Searching crystals that contain silicon for a wanted band gap

Target: a band gap of 1.21 eV, within 0.10 eV, among 12 crystals that contain silicon. Calculations are PBE+D3(BJ) in Quantum ESPRESSO 7.5, one candidate per run. From earlier calculations I already have the mean nearest-neighbour distance of each candidate:

| candidate | structure | mean nearest-neighbour distance (Å) |
|---|---|---|
| ZnSiPbS4 | R3m | 2.414 |
| CdSi2SnO7 | C2 | 1.724 |
| SiC | WC type | 2.072 |
| BaSi | Cmcm | 2.920 |
| SiGeAs2Cl2 | C2 | 2.179 |
| SiO2 | P3_221 | 1.621 |
| CdSi2PbO7 | C2 | 1.738 |
| SiS2 | P4_2/nmc | 2.154 |
| Si3CO8 | Cmmm | 1.687 |
| SiS2 | CdI2 type | 2.304 |
| ZnIn2SiO6 | P-6m2 | 1.907 |
| Li2CdSiS4 | I-4 | 2.250 |

For crystals that contain silicon, earlier results suggest that when the mean nearest-neighbour distance is larger, the band gap is mostly smaller. That guides my next pick.

I started with Si3CO8 and got 2.07 eV. To bring the value down I chose ZnIn2SiO6, whose mean nearest-neighbour distance of 1.907 Å is larger. Its result is 0.00 eV. Linear estimate: mean nearest-neighbour distance about 1.778 Å. Nearest remaining: CdSi2PbO7, 1.738 Å. Result: 1.27 eV. Good enough: this crystal meets the target, and it took three runs.